### Setting the lattice parameter a of AlGa2In2Sb5 (C222_1) by adjusting the share of Ga replaced by B

Question: for which share of Ga replaced by B is the lattice parameter a of AlGa2In2Sb5 (C222_1) equal to 6.1294 Å, within 0.0200 Å? I settle it with calculations at the r2SCAN level in VASP 6.6.1. For the calculations, I am limited to 0, 25, 50, 75 and 100 %.

Starting at 75 %, I get 6.0685 Å. The value is below the target. To learn which direction raises it, I run a second point at 50 % and get 6.1308 Å. The result lies within the tolerance, and I end the search. If I interpolate between the runs, the value 6.1294 Å falls at about 50.6 %.